The question here is which pressure brings the volume per atom of CuSbS2 (R3m) to 20.45 Å³, within 0.10 Å³. We answer it with r2SCAN calculations in VASP 6.6.1. Results can be obtained for 0, 2, 4 and 8 GPa and nothing in between.

The first run, at 0 GPa, gives 21.89 Å³. With the current value too high, we can use a simple physical fact. Pressure lowers the volume per atom. Following this, the search moves to 4 GPa and obtains 20.42 Å³. This is close enough to the target of 20.45 Å³, and the search stops.